### Density of BaSrZr2O6 (P4/mmm) as a function of strain along [100] under uniaxial stress

This search varies the strain along [100] under uniaxial stress for BaSrZr2O6 (P4/mmm). The target is a density of 5.845 g/cm³, give or take 0.004 g/cm³. The calculations use PBEsol in VASP 6.6.1. We can run at -0.75, 0, +0.75 and +1.5 %. No other settings are possible.

At +0.75 %, the first run yields 5.789 g/cm³. The current value is too low. The next setting follows from physics, because stretching a crystal usually lowers its density. We choose 0 %. It yields 5.816 g/cm³. The last two runs, joined by a straight line, hit the target near -0.81 %. The closest available setting is -0.75 %, which gives 5.842 g/cm³. The tolerance is met, so the search ends. It took three runs in total.